Using Quantum ESPRESSO with PBEsol, we searched for the biaxial strain in the (001) plane that brought the mean nearest-neighbour distance of BaSrRu2O6 (Imm2) to 2.1144 Å, within a tolerance of 0.0006 Å. Only the settings 0, +0.8, +1.6 and +2.4 % were available for the calculations.

The starting point was 0 %, with a result of 2.1016 Å.

It is known that stretching a crystal usually moves its atoms apart. As the current value was too low, +1.6 % was tried next and yielded 2.1100 Å.

A linear estimate based on the last two runs gave about +2.44 %, and the next calculation was made at the nearest setting, +2.4 %. It gave 2.1140 Å.

The target of 2.1144 Å was thus met within the tolerance, and no further runs were made.